## Biaxial strain in the (0001) plane and the density of Al2AsP (R3m)

This section asks one question. What biaxial strain in the (0001) plane gives Al2AsP (R3m) a density of 3.035 g/cm³, within 0.010 g/cm³? Runs with GFN1-xTB in tblite settle it. Only the settings -2.4, -1.2, 0, +1.2 and +2.4 % are available for runs.

A first run at -2.4 % gives 3.201 g/cm³.
A value that is too high calls for a change of setting. Since stretching a crystal usually lowers its density, the change went toward -1.2 %. This gave 3.147 g/cm³.
The last two runs suggest, on a straight line, about +1.3 %. So the next run is at +1.2 %, the nearest setting. It gives 3.042 g/cm³.
This matches the target within the tolerance, so the search ends after three runs.